We search for the share of Zn replaced by Cd that brings the lattice parameter a of Zn4SeS3 (Amm2) to 3.9749 Å within 0.0200 Å, using PBE in the unnamed code. Runs are available at 0, 25, 50, 75 and 100 % and at no other setting.

The first run, at 0 %, gives 3.9001 Å. Because the first run sits at an extreme setting and falls short of the target, every remaining candidate lies on one side of it. The next run uses 25 % and yields 3.9634 Å. That meets the target of 3.9749 Å within the tolerance, and the search stops after two runs.